Out of 9 crystals of space group P3m1, one is sought whose maximum zone-centre phonon frequency without LO shift equals 318.65 cm⁻¹ within 20.00 cm⁻¹. The maximum zone-centre phonon frequency without LO shift is computed candidate by candidate with PBE in CP2K.

The table below lists the volume per atom for each candidate. These values come from earlier calculations.

\begin{tabular}{lr}
\hline
candidate & volume per atom (Å³) \\
\hline
Ga2CO & 12.92 \\
Ge5Sn3 & 28.77 \\
Ge3Sn2Pb3 & 34.53 \\
GaAlP2 & 20.99 \\
Ga3InSb4 & 31.93 \\
HgGeAsN & 20.88 \\
WMoN2 & 11.86 \\
Zn2SeS & 22.01 \\
ZnCdHgS3 & 24.53 \\
\hline
\end{tabular}

In crystals of space group P3m1, the maximum zone-centre phonon frequency without LO shift and the volume per atom have mostly varied in opposite directions in earlier results. The search relies on this tendency when choosing candidates. Ga2CO is calculated first. The result is 639.54 cm⁻¹. The value exceeds the target, so the search moves to a larger volume per atom. The next candidate, ZnCdHgS3, has 24.53 Å³. It yields 307.60 cm⁻¹. It meets the target of 318.65 cm⁻¹ within the tolerance. The search ends after two runs.